Here the task was to find, among 10 crystals of space group Pmn2_1 that contain silicon, a crystal with a maximum zone-centre phonon frequency without LO shift of 373 cm⁻¹ (tolerance 3 cm⁻¹). We worked through them one by one with MACE-MPA-0 calculations in MACE 0.3.16. Earlier calculations had already given us the bulk modulus of all the candidates. They are listed here.

| candidate | bulk modulus (GPa) |
|---|---|
| Pd2SiGe | 124.40 |
| CoPdSiGe | 147.51 |
| Pt2SiGe | 170.55 |
| TiTaCo2Si2 | 222.23 |
| Zr2Ni2SiGe | 154.42 |
| Fe2SiGe | 137.16 |
| Ni2SiGe | 147.64 |
| PtIrSi2 | 213.09 |
| Ti2PdPtSi2 | 178.03 |
| HfNiSi2 | 154.41 |

Earlier work on crystals of space group Pmn2_1 that contain silicon had shown that a higher bulk modulus mostly meant a higher maximum zone-centre phonon frequency without LO shift, so we chose accordingly.

We started with HfNiSi2, which gave 363 cm⁻¹.

Since the result was below the target, we moved to a higher bulk modulus and took Pt2SiGe (170.55 GPa), which gave 355 cm⁻¹.

Pt2SiGe broke the rule of thumb and moved away from the target, so more than bulk modulus was at play. The search went on. Since the result was below the target, we moved to a higher bulk modulus and took Ti2PdPtSi2 (178.03 GPa), which gave 374 cm⁻¹.

That matched 373 cm⁻¹, which made this the crystal we had been after.